## The density of crystals of space group Immm and the search for a target value

Which of 12 crystals of space group Immm has a density of 17.483 g/cm³, within 0.500 g/cm³? To answer this, we run PET-OMAD-S calculations in UPET 0.3.1, one candidate at a time.

Before the search, we collect the known mean atomic mass of every candidate in a table.

| candidate | mean atomic mass (u) |
|---|---|
| Pb3Te2Se | 159.3 |
| Ba3Al2Si2 | 74.6 |
| Al8RuOs3 | 74.0 |
| Ca3MgC8 | 20.1 |
| AgAu4 | 179.2 |
| W3SiO8 | 59.0 |
| VPt2 | 147.0 |
| CuPd3Sn2 | 103.4 |
| K2Sr3La2O7 | 52.2 |
| CsO | 74.5 |
| MgPb2S3 | 89.1 |
| Hf3GaN2 | 105.5 |

Among crystals of space group Immm, a higher mean atomic mass mostly goes with a higher density, according to earlier results. This guides which candidate I pick next.

The search opens with Ca3MgC8, which gives 2.106 g/cm³. To raise the result, we look for a crystal with a higher mean atomic mass. Pb3Te2Se, at 159.3 u, gives 8.319 g/cm³. Because the result is too low, we move to a higher mean atomic mass and choose AgAu4 (179.2 u). Its result is 17.628 g/cm³. That is close enough to 17.483 g/cm³, and the search ends with this crystal.